An ionisation energy of 7.3 eV, within 0.1 eV, is sought among 11 films that contain barium. The ionisation energy of each candidate is obtained separately from a PBE calculation in VASP. For each candidate the band gap is already known from earlier calculations, and these values are collected in the following table.

\begin{tabular}{lrrr}
\hline
candidate & crystal structure & film & band gap (eV) \\
\hline
Ba3BiN(10-10) & P6\_3/mmc & 20.2 Å & 0.459 \\
BaCuP(11-20) & P6\_3/mmc & 6.3 Å & 0.358 \\
BaF2(111) & fluorite & 10.9 Å & 6.067 \\
BaSrZr2O6(100) & I-42m & 8.8 Å & 3.572 \\
BaCd2As2(10-11) & P-3m1 & 10.6 Å & 0.587 \\
BaHgO2(11-20) & R-3m & 4.2 Å & 2.643 \\
BaPbSeS(11-20) & R3m & 6.8 Å & 1.205 \\
BaSrZrHfO6(100) & I-4 & 11.7 Å & 3.643 \\
Ba2InBi(110) & Amm2 & 7.2 Å & 0.173 \\
BaCd2BiSb(11-20) & P3m1 & 4.9 Å & 1.092 \\
Ba2PdO3(010) & Immm & 4.1 Å & 0.713 \\
\hline
\end{tabular}

For films that contain barium, earlier calculations indicate that where the band gap is larger, the ionisation energy is mostly higher as well. This trend steers the search.

The search opens with BaCuP(11-20), for which the result is 3.2 eV. That is too low, so a crystal with a larger band gap is chosen next: BaF2(111), whose band gap is 6.067 eV. It gives 7.3 eV. The result lies within the allowed deviation from the target, and this crystal ends the search.